Here 11 crystals of space group Cmm2 are searched for a Young's modulus of 66.76 GPa, within 10.00 GPa, with one candidate at a time calculated by MACE-MPA-0+D3(BJ) in MACE.

For each candidate, earlier calculations give the formation energy shown in the table.

```
candidate	formation energy (eV/atom)
ZrHfSn2O8	-2.75
YAlGa2N4	-0.97
Al2Ga2SbAs3	-0.28
ZnCd3Te2Se2	-0.46
BeCd3Se2S2	-0.67
SiGeSn2O8	-2.09
MgCd3Se2S2	-0.81
ZrHfGe2O8	-2.69
Si2GeSnO8	-2.33
SiGe2SnO8	-2.09
HfGe2SnO8	-2.31
```

Earlier results for crystals of space group Cmm2 show that those with a higher formation energy mostly have a lower Young's modulus, which guides the choice among these candidates.

For HfGe2SnO8, the first candidate, the result is 262.10 GPa.

With the result above the target, MgCd3Se2S2 is chosen for its higher formation energy of -0.81 eV/atom. It gives 34.85 GPa.

By a linear estimate from the last two results, the target corresponds to a formation energy of about -1.02 eV/atom. The closest remaining candidate, YAlGa2N4 at -0.97 eV/atom, gives 138.60 GPa.

No crystal was found. According to the guiding rule and the values computed so far, the wanted structure should have a formation energy between -0.97 eV/atom and -0.81 eV/atom, but no untried candidate has a value in that range. The closest result was the 34.85 GPa obtained for MgCd3Se2S2.